Searching crystals that contain tin for a target density

Which of 13 crystals that contain tin has a density of 5.85 g/cm³, within 0.20 g/cm³? We calculated the density for one candidate at a time with PET-OMat-S in UPET.

For all candidates the mean atomic mass is already available:

| candidate | structure | mean atomic mass (u) |
|---|---|---|
| GaCo3SnS2 | R-3m | 61.3 |
| ZrSnS4 | Cmmm | 56.4 |
| Sn2CN4 | Pm | 43.6 |
| YMgAuSn | F-43m | 107.2 |
| Ge7Sn5 | C2 | 91.8 |
| Mg14ZnSn | Amm2 | 32.8 |
| CdSnAs2 | I-42d | 95.2 |
| Hf4SiGeSn2O16 | P-4m2 | 54.5 |
| Cu3AuSn4 | Pmma | 107.8 |
| Si6Ge3Sn2C | P1 | 53.0 |
| SiGeSn4N8 | Pm | 49.1 |
| SiGe2Sn | P31m | 73.0 |
| TaSi5SnC5 | P3m1 | 41.7 |

Going by earlier results for crystals that contain tin, candidates with a higher mean atomic mass should mostly have a higher density, so the choice is made on that basis. The search starts with YMgAuSn, giving 7.77 g/cm³. That is too high, so next is a crystal with a lower mean atomic mass: SiGe2Sn, at 73.0 u. It gives 4.67 g/cm³. From the last two runs, a linear estimate points to a mean atomic mass of about 86.0 u. Ge7Sn5, with 91.8 u, is closest among the rest and yields 5.91 g/cm³. This is the crystal sought, so the search ends here.